This page records a search among 14 films with (110) faces for an ionisation energy of 7.459 eV (tolerance 0.200 eV). Calculations were done one by one with PBEsol in Quantum ESPRESSO.

From earlier calculations I have the band gap for every candidate:

| candidate | crystal structure | film | band gap (eV) |
|---|---|---|---|
| AlCuSe2(110) | I-42d | 5.9 Å | 0.631 |
| GaCuSe2(110) | I-42d | 5.9 Å | 0.588 |
| SiGeO4(110) | C222_1 | 5.0 Å | 4.309 |
| SnO2(110) | rutile | 10.1 Å | 0.794 |
| AlP(110) | – | 10 Å, P at the surface | 0.913 |
| AlPO4(110) | C222_1 | 10.2 Å | 5.140 |
| TiO2(110) | C2/m | 10.7 Å | 2.774 |
| InTe(110) | C2/m | 12.4 Å | 0.196 |
| YScInN3(110) | I4mm | 9.4 Å | 0.870 |
| InAs(110) | – | 13 Å, As at the surface | 0.538 |
| Sn4PbSe5(110) | I4/mmm | 12.0 Å | 0.391 |
| Cs2InAgF6(110) | Fm-3m | 12.7 Å | 2.073 |
| SiO2(110) | rutile | 14.8 Å | 3.903 |
| Li2S(110) | antifluorite | 8.0 Å | 3.571 |

In earlier results for films with (110) faces, the ionisation energy is mostly higher when the band gap is larger. This trend guides the choice.

The first candidate is InTe(110), and its ionisation energy comes out as 5.157 eV. That is too low, so next is a crystal with a larger band gap: TiO2(110), with 2.774 eV. It gives 7.335 eV. That matches the target of 7.459 eV within the tolerance, so this crystal is the one, found after two runs.